We search 9 crystals of space group Imm2 for one with an entropy at 298 K of 18.6 J/(K·mol of atoms) to within 0.7 J/(K·mol of atoms), running PET-OMAD-S calculations in UPET one candidate at a time.

Below, each candidate is listed with its mean atomic mass, which we already know.

```json
[
  {"candidate": "B3SbAs2", "mean atomic mass (u)": 51},
  {"candidate": "SiC", "mean atomic mass (u)": 20},
  {"candidate": "AlIn2Sb3", "mean atomic mass (u)": 104},
  {"candidate": "AlCuPt", "mean atomic mass (u)": 95},
  {"candidate": "Ga2InAs3", "mean atomic mass (u)": 80},
  {"candidate": "Al2BP3", "mean atomic mass (u)": 26},
  {"candidate": "MgCd2S3", "mean atomic mass (u)": 58},
  {"candidate": "Al3Sb2P", "mean atomic mass (u)": 59},
  {"candidate": "SiSn", "mean atomic mass (u)": 73}
]
```

We let earlier results for crystals of space group Imm2 guide the choice. In those, the ones with a higher mean atomic mass mostly have a higher entropy at 298 K.

1. First up is SiC. Its entropy at 298 K is 10.6 J/(K·mol of atoms).
2. The value falls short, so we look for a higher mean atomic mass. B3SbAs2 has 51 u and gives 18.3 J/(K·mol of atoms).

That is a hit: B3SbAs2 gives 18.3 J/(K·mol of atoms), close enough to 18.6 J/(K·mol of atoms), found after two runs.